# Finding the biaxial strain in the (0001) plane that gives HfMoCN (P3m1) a set mean nearest-neighbour distance

WC calculations in SIESTA 5.4.2 are used to find the biaxial strain in the (0001) plane at which HfMoCN (P3m1) has a mean nearest-neighbour distance of 2.191 Å, to within 0.002 Å. The available settings are -1.5, 0, +1.5 and +3 %, and no runs can be made at other values.

Run 1 at -1.5 % yields 2.175 Å. The value so far is too low. Since stretching a crystal usually moves its atoms apart, the next setting is +1.5 %, which gives 2.205 Å. Drawing a straight line through the last two results gives about +0.1 %. 0 % is the nearest setting and yields 2.190 Å. That lies close enough to the target of 2.191 Å, and the search stops here after three runs.